### Candidates for a target transverse speed of sound among crystals that contain carbon

The search covers 13 crystals that contain carbon. Target: a transverse speed of sound of 5.9 km/s, tolerance 0.1 km/s. Each candidate is calculated separately with PET-MAD-S 1.6 in UPET.

The candidates and their known mean atomic mass values are as follows.

```
candidate,structure,mean atomic mass (u)
TiWSiC,R3m,68.0
Ag3Te2C3SN3,Cm,57.4
Nb4CN3,Pmn2_1,53.2
GeSn4C3,Amm2,72.9
Zr2Ta3C5,I4/mmm,78.5
Zr2Mo2SiC3,P6_3mc,54.8
TiNbCN,I-4m2,41.7
Nb3W3C5,Cm,80.9
ZrMoCN,P3m1,53.3
Si5Ge4SnC2,Cm,47.8
ZrMoCN,R3m,53.3
Nb2C,CdI2 type,65.9
TiSi2C3,P3m1,23.3
```

For crystals that contain carbon, earlier results show that those with a higher mean atomic mass mostly have a lower transverse speed of sound. The next candidate is chosen on this basis.

Nb2C is calculated first. Its transverse speed of sound is 2.8 km/s. To raise the value, a crystal with a lower mean atomic mass is taken: TiSi2C3, at 23.3 u. Its result is 5.8 km/s. The target of 5.9 km/s is met by this crystal, and the search stops here.